# The strain along [001] under uniaxial stress at which Fe2Ni3Pt3 (P4mm) attains a chosen transverse strain

Here the question is at which strain along [001] under uniaxial stress the transverse strain of Fe2Ni3Pt3 (P4mm) comes to -0.550 % (within 0.080 %). Calculations with EAM in LAMMPS 22 Jul 2025 provide the answer. Runs are available at -2, -1, +1 and +2 % and at no other settings.

At +1 %, the starting point, the result is -0.400 %. The value so far is too high. Since a crystal that is stretched in one direction usually shrinks across it, the next run moved to +2 %, which gave -0.813 %. None of the settings gives a result within the tolerance. The target, -0.550 %, falls between the results for +1 % and +2 %, which sit next to each other in the list. Of these, +1 % comes closer, with -0.400 %, while a straight-line estimate between the two gives about +1.4 %.